The task is to find, among 10 crystals of space group Pm-3, one whose bulk modulus is 187.2 GPa, within 6.0 GPa. I calculate candidates one by one with PBEsol in the unnamed code. The formation energy of each candidate is known from earlier calculations and appears in the table below.

```
candidate  formation energy (eV/atom)
PtIrMo6                       -0.1035
V6GeSn                        -0.2369
Ta6RhIr                       -0.4018
IrW7                           0.0143
V6SiSn                        -0.2924
RhIrMo6                       -0.0564
TaW7                           0.1038
V6AlSn                        -0.1163
Nb6BiSb                       -0.1881
RhIrW6                         0.0113
```

The choice follows a trend from earlier results for crystals of space group Pm-3: a higher formation energy mostly comes with a higher bulk modulus.

I start with RhIrW6, which gives 326.7 GPa.

Too high, so I move to a lower formation energy. V6SiSn has -0.2924 eV/atom and comes out at 190.2 GPa.

This lies within the tolerance, so the search ends with this crystal after two runs.